Goal: a defect formation energy of 2.0 eV (tolerance 0.1 eV) among 11 hydrogen interstitials in crystals that contain hydrogen. Method: r2SCAN in VASP, one candidate per run.

From earlier calculations I already have the maximum shift of a host atom for every candidate, as shown in the following table.

```
candidate	crystal structure	defect	max. shift of a host atom (Å)
KH	rock salt	H interstitial, cell of 33 atoms	1.143
Na2H	CdI2 type	H interstitial, cell of 28 atoms	0.083
NaHS	P2_1/m	H interstitial, cell of 37 atoms	0.362
ZrH2	I4/mmm	H interstitial, cell of 25 atoms	0.045
TiH	rock salt	H interstitial, cell of 55 atoms	0.161
CaGaGeH	P3m1	H interstitial, cell of 37 atoms	0.138
NaHF2	I4/mcm	H interstitial, cell of 33 atoms	0.348
LuH2	fluorite	H interstitial, cell of 25 atoms	0.053
LaH2	fluorite	H interstitial, cell of 49 atoms	0.052
HfH2	I4/mmm	H interstitial, cell of 49 atoms	0.042
CaH2	Pnma	H interstitial, cell of 25 atoms	0.125
```

I guide the choice by a trend seen in earlier results for hydrogen interstitials in crystals that contain hydrogen: those with a larger maximum shift of a host atom mostly have a higher defect formation energy.

1. My first calculation was for the H interstitial in LaH2. It gave -0.6 eV.
2. Since the value falls short of the target, I took the H interstitial in NaHS, whose maximum shift of a host atom is larger at 0.362 Å. The result was 2.1 eV.

That matches the target of 2.0 eV within the tolerance, so this is the crystal I was after.